# A search over the strain along [111] under uniaxial stress for a target mean nearest-neighbour distance of AlFeCo2 (Heusler)

For AlFeCo2 (Heusler), I determine with HSE06 calculations in the unnamed code the strain along [111] under uniaxial stress at which the mean nearest-neighbour distance comes to 2.4443 Å within 0.0020 Å. Calculations were feasible at -1.5, -0.75, 0, +0.75 and +1.5 % and at no other setting.

A first calculation at 0 % results in 2.4625 Å. At this point my result was too high. It is known that stretching a crystal usually moves its atoms apart, so the next setting I chose was −1.5 %, and it yielded 2.4247 Å. A straight line through the last two runs reaches the target at about −0.72 %. The nearest available setting is −0.75 %, which gives 2.4434 Å. The result agrees with 2.4443 Å within the tolerance, which concluded the search. In total I made three runs.